## The share of Mg replaced by Cd at which MgTe (R3m) attains a given mean nearest-neighbour distance

At what share of Mg replaced by Cd does the mean nearest-neighbour distance of MgTe (R3m) come to 2.7874 Å, within 0.0004 Å? This is settled by calculations with PBEsol in the unnamed code. No settings other than 0, 16.7, 66.7, 83.3 and 100 % were accessible to the calculations.

The search starts at 100 %, which gives 2.8087 Å. The first run, at the extreme end of the available settings, gives a value above the target, so only the settings on one side remain. The next is 66.7 %, which gives 2.7957 Å. Since the last step fell short in the right direction, the next run goes on to 16.7 % and gives 2.7885 Å. The last step went the right way but not far enough, so the next run is at 0 %. It gives 2.7874 Å. With this value inside the tolerance, no further runs are needed.

The following table gives all runs in the order of their execution.

| share replaced (%) | mean nearest-neighbour distance (Å) |
|---|---|
| 100 | 2.8087 |
| 66.7 | 2.7957 |
| 16.7 | 2.7885 |
| 0 | 2.7874 |